The task is to find the share of S replaced by Te at which GaS (single layer) has a lattice parameter a of 3.73 Å, within 0.02 Å. Each trial is a PBE calculation in GPAW 26.7.0. It should be borne in mind that the computations are limited to 0, 16.7, 66.7, 83.3 and 100 %.

Starting at 0 %, the result is 3.64 Å. With the first run made at a limit of the range and its value too low, settings on only one side are left for consideration. 66.7 % is selected next. The result is 3.96 Å. Drawing a straight line through the two most recent results, we expect the target near 19 %. We therefore run at 16.7 %, the closest setting to hand, and obtain 3.72 Å. The value is now close enough to 3.73 Å, and no further runs are needed.